# Finding the biaxial strain in the (001) plane that gives VGa (Cmcm) the wanted strain normal to the plane

We want to find the biaxial strain in the (001) plane at which VGa (Cmcm) has a strain normal to the plane of -1.4 %, within 0.2 %. The runs are done with r2SCAN+SOC in the unnamed plane-wave code. Keep in mind that calculations are available only at -1.5, -0.75, +0.75 and +1.5 %, so the answer has to be one of these settings.

Starting at -1.5 %, we find 1.5 %. So far the result is too high. Recall that a crystal that is stretched in a plane usually gets thinner across it. Following that, we try -0.75 % next and obtain 0.8 %. Fitting a straight line to the last two results suggests +1.61 %. Rounding to the nearest available setting, we run +1.5 % and get -1.5 %. This meets the target of -1.4 % within the tolerance, so no further runs are needed.